Among 8 crystals of three elements, we look for an effective hole mass of 0.20 mₑ, within 0.04 mₑ. Calculations with r2SCAN in VASP handle one candidate at a time. Earlier calculations already give the band gap of each candidate. The table below lists them.

| candidate | structure | band gap (eV) |
|---|---|---|
| NbInPt | half-Heusler | 0.71 |
| CsSnF3 | R3c | 4.12 |
| Zn5CdO6 | Cm | 0.88 |
| YGaO3 | P6_3/mmc | 3.22 |
| Ga3InAs4 | P-43m | 0.54 |
| NaTlO2 | R-3m | 1.05 |
| AlGa2As3 | Cm | 1.24 |
| GaBP2 | R3m | 0.72 |

Past calculations on crystals of three elements point to a trend. A larger band gap mostly comes with a larger effective hole mass. This guides the choice of candidates.

The first calculation is for Ga3InAs4. It yields 0.09 mₑ.

This is below the target. A candidate with a larger band gap should help, and Zn5CdO6 has one, at 0.88 eV. Its result is 0.50 mₑ.

The last two results define a straight line. It reaches the target at a band gap of roughly 0.63 eV. NbInPt, at 0.71 eV, is the nearest candidate left, and it gives 0.22 mₑ.

It lies within the tolerance, so this is the crystal that was sought. The search took three runs.